**A volume per atom to order: choosing from crystals that contain oxygen**

Using PBE in the unnamed plane-wave code, I searched 8 crystals that contain oxygen for a volume per atom of 11.7 Å³, within 0.4 Å³, one calculation at a time. The table gives the mean atomic mass of each candidate, which I knew beforehand:

| candidate | structure | mean atomic mass (u) |
|---|---|---|
| CaO | I-43m | 28.04 |
| Ge2SbO3 | R-3m | 52.50 |
| LuY3O2 | R-3m | 78.95 |
| Cd3NiO | Pm-3m | 82.38 |
| Cu3O2 | R-3m | 44.53 |
| Cd4SnO2 | P-3m1 | 85.76 |
| Al8O11 | P1 | 20.62 |
| Sn3O | P6_322 | 93.03 |

In earlier results for crystals that contain oxygen, a higher mean atomic mass is mostly paired with a larger volume per atom. I used that pattern to decide which candidate to try.

1. The first candidate is LuY3O2, and its volume per atom comes out as 23.4 Å³.
2. That is too high, so next comes a crystal with a lower mean atomic mass: Al8O11, with 20.62 u. It gives 9.2 Å³.
3. Fitting a straight line to the last two results suggests a mean atomic mass of about 30.89 u. The nearest remaining candidate, CaO with 28.04 u, gives 22.7 Å³.

So the trail goes cold. The rule behind my search, read together with the values already in hand, points to a mean atomic mass somewhere from 20.62 u to 28.04 u. None of the untried crystals has one there. Of everything I computed, Al8O11 came nearest, with 9.2 Å³.